We look for the biaxial strain in the (001) plane at which CoNiPdPt (Pm) has a density of 13.711 g/cm³ (to within 0.010 g/cm³), using PBEsol in VASP 6.6.1. Runs can be performed at -1, -0.5, 0, +0.5 and +1 %, but not at any intermediate setting.

At 0 %, the first result is 13.633 g/cm³.

The value we have is too low, and stretching a crystal usually lowers its density. This places the next run at -1 %, which returns 13.745 g/cm³.

A linear estimate from the last two results points to about -0.70 %, so we run at -0.5 % and obtain 13.688 g/cm³.

The search ends without a match. Results for -1 % and -0.5 %, two adjacent settings, enclose 13.711 g/cm³ but both miss the tolerance. We report -0.5 %, at 13.688 g/cm³, as the closest, and estimate from a straight line that the target would be reached at about -0.70 %.